### The biaxial strain in the (001) plane at which Si3Ge (P-4m2) reaches a chosen volume per atom

We look for the biaxial strain in the (001) plane that brings the volume per atom of Si3Ge (P-4m2) to 20.25 Å³, allowing a deviation of 0.03 Å³. The runs are r2SCAN calculations carried out in VASP 6.6.1. Here the available settings are -2.4, -1.6, -0.8 and 0 %, and results exist for no others.

We begin at -2.4 % and obtain 20.05 Å³.
The result up to now is too low. It is known that stretching a crystal usually gives it more volume, so the setting should be changed in that sense, and we therefore try -1.6 %, obtaining 20.26 Å³.
This is within the tolerance, so the search ends here after two runs.
An interpolation between the runs puts exactly 20.25 Å³ at roughly -1.638 %.